Target: a maximum zone-centre vibration frequency of 339.0 cm⁻¹ for ZnRh (CsCl type), within 1.0 cm⁻¹. Calculations with PBEsol in VASP search over share of Zn replaced by Al. Runs can be made at 0, 25, 50, 75 and 100 % and at no other settings.

Starting at 50 % gives 334.3 cm⁻¹. Too low so far. With a single run the direction is unknown, so 100 % is tried next: 341.8 cm⁻¹. A straight line through the last two runs reaches the target at about 81 %. The nearest available setting, 75 %, gives 339.4 cm⁻¹. This is within tolerance of the target, 339.0 cm⁻¹, and the search ends after three runs.